To find the thickness of a film with (110) faces at which the minimum direct gap of InP (zinc blende) comes to 2.19 eV (within 0.04 eV), I did a series of r2SCAN calculations with the unnamed code. The setup allows runs at 4.2, 8.4, 12.6 and 16.9 Å, but not at any other setting.

First I tried 12.6 Å and got 1.44 eV. The value was below the target, so I added a run at 16.9 Å to see the direction. That gave 1.34 eV. The step moved away from the target, so the next run was at 8.4 Å, on the other side, giving 1.62 eV. Still short of the target after a step the right way, I tried 4.2 Å, which gave 2.21 eV. That was close enough, so the search ended after four runs.